Choosing the strain along [001] under uniaxial stress that gives IrO2 (rutile) a wanted transverse strain

The question here is at which strain along [001] under uniaxial stress the transverse strain of IrO2 (rutile) reaches -0.319 %, within 0.070 %, and we answer it with PET-OMAD-S calculations in UPET. We're limited here, because the only settings available for a run are -2, -1, +1 and +2 %.

The first run is at -1 %, and it comes out at 0.337 %.
What we have so far is too high. Physics helps here: a crystal that is stretched in one direction usually shrinks across it. Following that, the next setting is +2 %, and it gives -0.646 %.
Following a straight line through the last two results lands us near +1.0 %. Running at the closest setting, +1 %, we get -0.343 %.
That is within the tolerance of the target, so the search stops here.